Calculations with PET-MAD-S 1.6 in UPET 0.3.1, made for one candidate at a time, are to find which of 13 crystals of space group Immm has a density of 7.808 g/cm³, within 0.200 g/cm³.

The search can draw on the mean atomic mass of each candidate, already known and given in the table below.

| candidate | mean atomic mass (u) |
|---|---|
| Zr2NbO6 | 41.3 |
| La3Ag4Sn4 | 120.3 |
| Sn5Se4S | 94.1 |
| Cd7Se5S2 | 89.0 |
| Sc3CoC4 | 30.2 |
| Ba2PdO3 | 71.5 |
| Sr2CaF6 | 36.6 |
| Nb4MoN5 | 53.8 |
| Ta2VC3 | 74.8 |
| Sc6GaN7 | 31.3 |
| GeSn3O8 | 46.4 |
| Sc2Al2InN5 | 32.9 |
| TaNb2P3 | 76.6 |

Among crystals of space group Immm, a higher mean atomic mass has mostly gone together with a higher density in earlier results, and the choice of candidates follows this trend.

The first candidate is Sn5Se4S, whose density comes out as 5.815 g/cm³. The result is too low. The next candidate therefore has a higher mean atomic mass: La3Ag4Sn4, at 120.3 u, which gives 7.901 g/cm³. This crystal is therefore the one sought, and the search ends.